**Thickness of a film with (111) faces and the minimum direct gap of SrF2 (fluorite)**

Calculations with PBEsol in Quantum ESPRESSO are used to find the thickness of a film with (111) faces at which SrF2 (fluorite) attains a minimum direct gap of 6.49 eV, to within 0.01 eV. Runs can be carried out at 6.6, 9.9, 13.2 and 16.6 Å, and at no other setting.

The opening run is made at 16.6 Å and gives 6.59 eV. The value from the first run, made at the end of the available range, is too high. The search accordingly moves to the settings that remain on one side, beginning with 9.9 Å, which gives 6.54 eV.

The direction was correct but the change too small. A run further on, at 6.6 Å, yields 6.49 eV. This is within the tolerance, and the search ends after three runs.